Solving for strain along the line at right angles to a shortest lattice vector under uniaxial stress at a prescribed work function of ReWS4 (single layer)

Target: a work function of 4.236 eV within 0.008 eV for ReWS4 (single layer). Variable: strain along the line at right angles to a shortest lattice vector under uniaxial stress. Calculations: PBE, PySCF 2.15.1. The geometries used here come from a relaxation with LDA. Given: calculations can be carried out at -2, -1, 0, +1 and +2 % and at no intermediate or further setting.

Starting at +1 %: 4.348 eV.
The value is too high. One run does not give the direction, so a second run follows at +2 %: 4.392 eV.
By a straight line through the last two points, the target lies at about -1.5 %. Next run at -2 %, the nearest possible setting, gives 4.220 eV.
The results at -2 % and +1 % lie on either side of the target. At 0 %, between the two: 4.303 eV.
Between -2 % and 0 % the result crosses the target. Run at -1 %: 4.260 eV.
Between -2 % and -1 % there is no further setting, and the target of 4.236 eV lies between their results. Neither result is within the tolerance. The best available is -2 %, which gives 4.220 eV. Interpolating linearly gives an estimate of about -1.6 % for the target.